The goal is a mean nearest-neighbour distance of 1.981 Å for HfZnF6 (Fm-3m), with a tolerance of 0.002 Å. We vary the biaxial strain in the (110) plane and calculate each case with PBE in GPAW 26.7.0. Runs can only be made at -3.6, -2.4, -1.2 and 0 %.

A first calculation at 0 % gives 2.022 Å. Here the result is too high. Since stretching a crystal usually moves its atoms apart, we can tell where to look rather than guess. The next run uses -1.2 %, and it yields 2.013 Å.

The direction was right and the step too short. A run further on, at -2.4 %, gives 1.996 Å. Following the straight line through the last two runs leads to about -3.5 %. So the next run is at -3.6 %, which yields 1.980 Å. The run at -3.6 % gives 1.980 Å, which is close enough to 1.981 Å. The search ends after four runs.

Here are all the runs from this text, set out in order. The first row is the first run made.

| strain (%) | mean nearest-neighbour distance (Å) |
|---|---|
| 0 | 2.022 |
| -1.2 | 2.013 |
| -2.4 | 1.996 |
| -3.6 | 1.980 |